We run SIESTA 5.4.2 with LDA on FeSi (P2_13) and change the pressure until the density lands on 6.96 g/cm³, within 0.01 g/cm³. Here the calculations cover 0, 4, 8 and 12 GPa and no other settings.

Our first try is at 0 GPa, and it comes out at 6.67 g/cm³. Right now we are too low. Here the physics helps: pressure raises the density. That points us to 8 GPa, which gives 6.87 g/cm³.

A straight line through the last two runs hits the target at about 11.6 GPa. The nearest setting we can use is 12 GPa, and it gives 6.96 g/cm³. Close enough: the result sits within the tolerance, so the search ends here.

Let's put every run in one table, in the order we made them.

| pressure (GPa) | density (g/cm³) |
|---|---|
| 0 | 6.67 |
| 8 | 6.87 |
| 12 | 6.96 |